Biaxial strain in the (001) plane as a control on the maximum zone-centre phonon frequency without LO shift of AlRu (CsCl type)

The task was to find the biaxial strain in the (001) plane that brought the maximum zone-centre phonon frequency without LO shift of AlRu (CsCl type) to 332.54 cm⁻¹, within 1.00 cm⁻¹. Calculations were done with PBEsol in VASP. The search was limited to the settings for which runs were possible, namely -2, -1, 0, +1 and +2 %.

The first run, at 0 %, gave 322.52 cm⁻¹.

The value was below the target, and the direction was not yet known, so we tried -1 % next. This gave 331.92 cm⁻¹. This was within the tolerance, and the search ended after two runs.